The target is an elastic constant C12 of 162.82 GPa, within 3.00 GPa, among 12 crystals of space group R3m. We evaluate the candidates singly with CHGNet 0.3.0 in the chgnet package. The following table collects the mean nearest-neighbour distance of the candidates, taken from earlier calculations.

| candidate | mean nearest-neighbour distance (Å) |
|---|---|
| MgCd2HgO4 | 2.149 |
| AlIn3N4 | 2.071 |
| Fe3SbO7 | 1.914 |
| ScIn3N4 | 2.161 |
| MgZnCd2O4 | 2.052 |
| MgCd2CuO4 | 2.042 |
| InAgO3 | 2.102 |
| GaIn3N4 | 2.097 |
| Fe3AsO7 | 1.831 |
| LuCrFeO4 | 2.049 |
| NiBiO3 | 2.004 |
| MgCd2CoO4 | 2.046 |

Among crystals of space group R3m, a larger mean nearest-neighbour distance mostly goes with a higher elastic constant C12, according to earlier results. The search uses this to pick the next candidate.

The search starts with Fe3AsO7 and yields 67.21 GPa. The result falls short of the target. We therefore pick InAgO3, whose mean nearest-neighbour distance is larger at 2.102 Å, and obtain 160.95 GPa. The search therefore ends with this crystal after two runs.